## Strain along [010] under uniaxial stress as a control parameter for the volume per atom of PbSe2O5 (P2_1/c)

The strain along [010] under uniaxial stress at which the volume per atom of PbSe2O5 (P2_1/c) equals 15.813 Å³ within 0.007 Å³ is sought. Calculations are carried out with r2SCAN in VASP 6.6.1. Only the settings -1.5, -1, -0.5 and 0 % are available for runs.

The search is started at 0 %, where 15.948 Å³ is found.

The next setting is -1 %, since the value so far is too high and stretching a crystal usually gives it more volume. The run with -1 % returns 15.854 Å³.

A linear estimate places the target at about -1.44 %. Since -1.5 % is the nearest setting available, the next run is made there, with a result of 15.810 Å³.

With this result inside the tolerance, the search is complete after three runs.